**Worked example: choosing from crystals of space group R3 that contain oxygen by lattice parameter a**

Worked exercise: from a list of 10 crystals of space group R3 that contain oxygen, identify one with a lattice parameter a of 4.94 Å, give or take 0.02 Å. The calculations use PBEsol in the unnamed code and are done one by one. We start from the following table, which gives the known mean atomic mass of each candidate.

```
candidate,mean atomic mass (u)
LuAl2GaO6,39
Mg2HfTiO6,37
GaInO3,47
Ti2MnFeO6,30
LuY3O6,54
YScGa2O6,37
AlGaO3,29
Li2VBiO6,37
Zn4SiGe3O12,35
LaSc2GaO6,39
```

We are guided by earlier results for crystals of space group R3 that contain oxygen: within this group, a higher mean atomic mass mostly goes with a larger lattice parameter a.

1. Take Mg2HfTiO6 first. Its calculated lattice parameter a is 5.18 Å.
2. To bring the value down, we move to AlGaO3, whose mean atomic mass of 29 u is lower. Its result is 4.94 Å.

This is the crystal we were looking for, so the search ends here.